At which share of La replaced by Ca does LaAs (rock salt) reach a lattice parameter a of 6.189 Å, within 0.001 Å? This is determined by calculations with PET-OMat-S in UPET. Calculations are available only at 0, 3.7, 6.25 and 12.5 %.

Run 1: 3.7 %, result 6.192 Å. Above target, direction unknown. Next run at 0 %: 6.195 Å.

Fitting a straight line to the last two results puts the target near 7.4 %. The run at 6.25 %, the closest available setting, gives 6.188 Å. This value meets the target within the tolerance, and the search is finished after three runs.